**Finding the biaxial strain in the (0001) plane that gives BN (wurtzite) a chosen band gap**

For BN (wurtzite), we look for the biaxial strain in the (0001) plane at which the band gap equals 6.57 eV within 0.02 eV. Each run uses HSE06 in Quantum ESPRESSO. All structures enter these calculations after a prior relaxation with PBE. The calculations cover only the settings -2.4, -1.2, 0, +1.2 and +2.4 %.

At 0 %, the starting point, the calculation yields 6.66 eV. We are above the target but cannot yet tell which way to move, so we calculate at +1.2 % as well. This gives 6.74 eV.

A linear estimate from the last two runs places the target near −1.3 %. We run at −1.2 %, the closest available setting, and obtain 6.56 eV. This meets the target 6.57 eV within the tolerance and ends the search after three runs.